Goal: the biaxial strain in the (0001) plane where AlIn5N6 (P3m1)'s mean nearest-neighbour distance comes to 2.0908 Å, within 0.0010 Å. Calculations are done with PBE in Quantum ESPRESSO. The available settings are -1.5, -0.75, 0, +0.75 and +1.5 %, and no others.

The first run is at +0.75 %. It gives 2.1107 Å. The current value is too high. Physics tells us that stretching a crystal usually moves its atoms apart. This points to 0 %, which gives 2.1039 Å. A straight line through the last two runs reaches the target at about -1.44 %. The nearest available setting is -1.5 %. It gives 2.0909 Å. The result is close enough to 2.0908 Å. The search ends after three runs.